Calculations with WC in SIESTA 5.4.2 are used to determine the strain along [001] under uniaxial stress at which Pb2SeS (P4/mmm) has a density of 7.789 g/cm³, within 0.009 g/cm³. Runs can be carried out at 0, +1, +2 and +3 %, and at no other settings.

Starting at 0 %, the calculation returns 7.919 g/cm³.

It is known that stretching a crystal usually lowers its density. With the current value too high, the search therefore continues at +2 %, where the result is 7.793 g/cm³. The result is close enough to the target value of 7.789 g/cm³, so the search ends after two runs.